LDA calculations in VASP 6.6.1 are used to identify, among 10 crystals of two elements, a crystal whose maximum zone-centre phonon frequency without LO shift equals 237.86 cm⁻¹ within 20.00 cm⁻¹. One candidate is calculated at a time.

The following table lists the candidates together with their volume per atom, taken from earlier calculations.

| candidate | volume per atom (Å³) |
|---|---|
| FePt (P4/mmm) | 13.1 |
| ScSb (rock salt) | 23.8 |
| SiSn (R-3m) | 26.3 |
| HfN (rock salt) | 11.1 |
| MgC2 (rutile) | 12.2 |
| Zr2Ag (I4/mmm) | 20.0 |
| OsB2 (P6_3/mmc) | 8.9 |
| ZnHg (P4/mmm) | 18.0 |
| AgMo (WC type) | 15.5 |
| OsGe (P2_13) | 14.5 |

Earlier results for crystals of two elements show that a larger volume per atom mostly goes with a lower maximum zone-centre phonon frequency without LO shift, and this trend is used to guide the choice of candidates. MgC2 is calculated first and gives 1962.15 cm⁻¹. A larger volume per atom is sought next because the value is too high, and ScSb, with a volume per atom of 23.8 Å³, gives 228.35 cm⁻¹. The target of 237.86 cm⁻¹ is thus met by this crystal, and no further candidates were examined.